We seek, among 9 crystals of space group P6/mmm, one whose maximum instantaneous d-shell moment is 2.855 μB within 0.050 μB, calculating the maximum instantaneous d-shell moment of one candidate at a time with PBEsol+DMFT in w2dynamics. Structures: relaxed with PBEsol before these calculations. The DMFT results are for the paramagnetic state at 600 K.

Maximum lasting d-shell moment of the candidates, from earlier calculations:

| candidate | max. lasting moment of a d shell (μB) |
|---|---|
| FePb | 1.8 |
| Mn3CdGe2 | 2.4 |
| Mn3Ge2Pb | 2.0 |
| GaCo3Ge2 | 0.3 |
| FeSn | 1.4 |
| FeSi | 0.8 |
| FeGe | 1.0 |
| CoPb | 0.3 |
| MnB2 | 1.5 |

Trend for crystals of space group P6/mmm from earlier results: larger maximum lasting d-shell moment, mostly larger maximum instantaneous d-shell moment. The candidates are chosen accordingly.

Starting with FeGe, the maximum instantaneous d-shell moment comes out as 1.920 μB. Below the target, so the choice moves to a larger maximum lasting d-shell moment. Mn3CdGe2 (2.4 μB) gives 2.861 μB. The target is 2.855 μB, and this crystal meets it. Total: two runs.